### Screening crystals of three elements for a target electronic permittivity

Calculations with PBE+D3(BJ) in Quantum ESPRESSO were run on one candidate at a time to find which of 11 crystals of three elements had an electronic permittivity of 3.21, within 0.10. The geometries had been relaxed with a different method, PBE, prior to these calculations.

For each candidate, minimum direct gap was available from earlier calculations and is shown here.

```
candidate  structure  minimum direct gap (eV)
Al3BN4         P-43m                      3.4
AgNO3            R3m                      2.2
MgZnO2          P3m1                      1.7
Be4Se3S        P-43m                      2.6
AlHO2         Pmn2_1                      5.7
AlB3N4           R3m                      4.0
MgZnSe2         P3m1                      1.5
LaIO          P4/nmm                      3.4
NaNO3            R3m                      2.6
LiAlO2          R-3m                      6.3
AlAgO2          R-3m                      1.7
```

In earlier results for crystals of three elements, a lower electronic permittivity was mostly found where the minimum direct gap was larger. This trend guided the search. The first candidate was NaNO3, with an electronic permittivity of 2.28. Since the last result fell short of the target, MgZnSe2 was tried next, as its minimum direct gap of 1.5 eV was smaller. It gave 5.92. A straight line through the last two results put the target at a minimum direct gap of about 2.3 eV. Of the remaining candidates, AgNO3 came nearest, with 2.2 eV, and it gave 3.30. Its result lay close enough to the target of 3.21, so this was the crystal that was looked for.